Dependence of the density of AgAu (P4/mmm) on strain along [100] under uniaxial stress

Calculations with PBE in VASP are used to find the strain along [100] under uniaxial stress that gives AgAu (P4/mmm) a density of 14.31 g/cm³, with a tolerance of 0.01 g/cm³. Runs are available at -3, -1.5, 0, +1.5 and +3 % and at no intermediate or further settings.

The first run, at 0 %, gives 14.20 g/cm³. Because stretching a crystal usually lowers its density, a value that is too low indicates which side to search. The next setting was -1.5 %, and the result was 14.24 g/cm³. A straight line through the last two runs reaches the target at about -4.1 %. The nearest available setting is -3 %, which gives 14.31 g/cm³. This meets the target: at -3 %, the value is 14.31 g/cm³.